Search among crystals of space group I-4m2 for a target elastic constant C12

This page records a search among 11 crystals of space group I-4m2 for an elastic constant C12 of 29.48 GPa, within 0.90 GPa. Each candidate is calculated in turn with PET-OMAD-S in UPET 0.3.1. The volume per atom of each candidate, known from earlier calculations, is listed in the table below.

| candidate | volume per atom (Å³) |
|---|---|
| Ge2Pb3C | 26.781 |
| HfTaNb2C4 | 11.261 |
| Si4Ge5Pb | 22.996 |
| In3SbAs2 | 30.296 |
| Al2InSb3 | 30.817 |
| Ga2BSbAs2 | 20.998 |
| GaIn4SbAs4 | 28.294 |
| In3SbP2 | 28.219 |
| GaIn4As4N | 24.120 |
| Hg5SeS4 | 25.994 |
| Al2GaAs2P | 21.985 |

Previous calculations on crystals of space group I-4m2 mostly show a lower elastic constant C12 for those with a larger volume per atom. The search was guided accordingly.

GaIn4As4N is calculated first, and its elastic constant C12 comes out as 30.96 GPa.

The value lies above the target, and a candidate with a larger volume per atom is taken: Hg5SeS4 (25.994 Å³), which gives 35.72 GPa.

Against the rule of thumb, Hg5SeS4 led further from the target, which shows that more than the volume per atom matters. The search is continued nonetheless. Since the value is too high, a larger volume per atom is looked for. Ge2Pb3C (26.781 Å³) is chosen and gives 30.32 GPa.

This crystal is therefore the one that was sought, and the search ends after three runs.